Among 9 films that contain aluminium, one with a band gap of 1.85 eV, within 0.09 eV, was sought. Candidates were calculated one after another with PBEsol, using VASP 6.6.1.

Earlier calculations had given the mean nearest-neighbour distance for each candidate, listed in the table below.

```
candidate       crystal structure    film  mean nearest-neighbour distance (Å)
Al3NiCu(11-20)               P3m1   6.1 Å                               2.4115
InAlN2(110)                 I-42d   6.6 Å                               1.9019
Sc2AlN3(100)                 C2/m  13.8 Å                               2.0656
YAl2N3(110)                Cmc2_1  15.0 Å                               1.9285
LuAl3(0001)              P6_3/mmc   4.6 Å                               2.7534
Al2Ru(110)                 I4/mmm  17.7 Å                               2.5507
AlB2N3(11-20)                P3m1   8.2 Å                               1.5629
AlGaInSb3(010)                 Cm  19.9 Å                               2.6758
ScAlN2(101)              I4_1/amd   7.7 Å                               1.9713
```

In earlier results for films that contain aluminium, those with a larger mean nearest-neighbour distance tended to have a smaller band gap. Candidates were chosen with this in mind.

First, Sc2AlN3(100) was taken, giving a band gap of 0.55 eV. Since the value fell short of the target, the next candidate was InAlN2(110), with a smaller mean nearest-neighbour distance of 1.9019 Å. Its result was 0.99 eV. Taking a linear estimate through the two latest results, the target corresponded to a mean nearest-neighbour distance of about 1.5819 Å. AlB2N3(11-20) came nearest with 1.5629 Å and gave 2.26 eV. After three runs, the search ended without a match. The results so far and the rule that guided the search placed the mean nearest-neighbour distance of the wanted crystal between 1.5629 Å and 1.9019 Å, but none of the untried candidates fell in that range. The closest result was that of AlB2N3(11-20), at 2.26 eV.